To find the biaxial strain in the (001) plane at which the density of SiGe5N8 (F-43m) comes to 6.06 g/cm³ within 0.01 g/cm³, we ran PBE calculations in VASP 6.6.1. The possible settings were -3, -2, -1 and 0 %, and runs were restricted to these.

The search began at 0 %. The result was 6.01 g/cm³.

Because stretching a crystal usually lowers its density and the last result was too low, the next setting followed directly: −1 %. Its run gave 6.08 g/cm³.

The search ended without a match. The target of 6.06 g/cm³ lay between the results for −1 % and 0 %, which are adjacent settings, yet both missed the tolerance. −1 % came closest at 6.08 g/cm³. Linear interpolation put the target at about −0.7 %.